Which of 13 crystals of space group Imm2 that contain selenium has a maximum zone-centre phonon frequency without LO shift of 207.7 cm⁻¹, within 10.0 cm⁻¹? This is found by calculations with PET-MAD-S 1.6+D3(BJ) in UPET 0.3.1, one candidate at a time. Earlier work provides volume per atom for each candidate, as listed in the following table.

```
candidate    volume per atom (Å³)
Cd2HgTe2Se                 32.621
CdHg4TeSe4                 30.217
MgZn4Se4S                  22.343
Cd4HgTe4Se                 33.349
W2TeSe3                    22.026
W3MoSe2S6                  18.630
Mg5Hg2Te6Se                32.441
MgHg4Se4S                  27.782
Mg2HgTe2Se                 31.444
Zn5TeSeS3                  21.495
Zn5Hg2Te6Se                28.822
Be2HgTe2Se                 24.182
Mo2TeSe3                   21.912
```

The choice is guided by earlier results for crystals of space group Imm2 that contain selenium. In these, a larger volume per atom mostly went with a lower maximum zone-centre phonon frequency without LO shift. For Mo2TeSe3, taken first, a maximum zone-centre phonon frequency without LO shift of 348.4 cm⁻¹ is found. This is too high. So a crystal with a larger volume per atom is taken next: Zn5Hg2Te6Se, with 28.822 Å³. It gives 210.0 cm⁻¹. The target of 207.7 cm⁻¹ is met by this crystal. The search stops here.